**Selection among crystals of space group P3m1 that contain nitrogen of a crystal with a prescribed minimum optical phonon frequency**

A minimum optical phonon frequency of 90 cm⁻¹, within 3 cm⁻¹, is to be found among 9 crystals of space group P3m1 that contain nitrogen. Calculations with PET-OMat-S in UPET 0.3.1 are carried out for one candidate at a time.

For each candidate, the bulk modulus has already been calculated. The values are given below.

\begin{tabular}{lr}
\hline
candidate & bulk modulus (GPa) \\
\hline
AlSbAsN & 64.8 \\
ZrTiVN3 & 244.8 \\
CdGePN & 75.1 \\
Al6PN5 & 153.4 \\
CrWMo2N4 & 295.3 \\
CdGeSbN & 54.1 \\
MoSiN2 & 237.6 \\
HfTiVN3 & 237.8 \\
CdGeAsN & 65.8 \\
\hline
\end{tabular}

The selection makes use of the observation, from earlier results for crystals of space group P3m1 that contain nitrogen, that a higher bulk modulus is mostly accompanied by a higher minimum optical phonon frequency.

The calculation is first performed for CdGePN, yielding a minimum optical phonon frequency of 74 cm⁻¹. This result is too low, so a crystal with a higher bulk modulus is taken next: Al6PN5, with a bulk modulus of 153.4 GPa. It gives 91 cm⁻¹. This crystal is therefore the one that was sought, and the search ends.